**Control of the electronic permittivity of Pb3O4 (Pbam) by strain along [010] under uniaxial stress**

We determine, with r2SCAN in the unnamed plane-wave code, the strain along [010] under uniaxial stress at which Pb3O4 (Pbam) attains an electronic permittivity of 5.852 to within 0.004. Calculations are available only at 0, +1.5, +3 and +4.5 %.

We begin at 0 % and obtain 5.906. An end setting was tried first, and its result exceeded the target. Settings on one side are left, so +3 % is run next, yielding 5.850. The result lies within tolerance, so the search stops after two runs. Interpolated, the setting for exactly 5.852 is about +2.89 %.